Here the task is to find which biaxial strain in the (001) plane gives YNiSb (half-Heusler) a strain normal to the plane of -0.3 %, within 0.1 %, and r2SCAN calculations in VASP do the work. We're limited here, because the only settings available for a run are -1.6, -0.8, +0.8 and +1.6 %.

Our opening run at -0.8 % yields 0.4 %.

What we have so far is too high. Physics helps here: a crystal that is stretched in a plane usually gets thinner across it. Following that, the next setting is +1.6 %, and it gives -0.7 %.

Following a straight line through the last two results lands us near +0.73 %. Running at the closest setting, +0.8 %, we get -0.3 %.

That is close enough, and with three runs made the search is finished.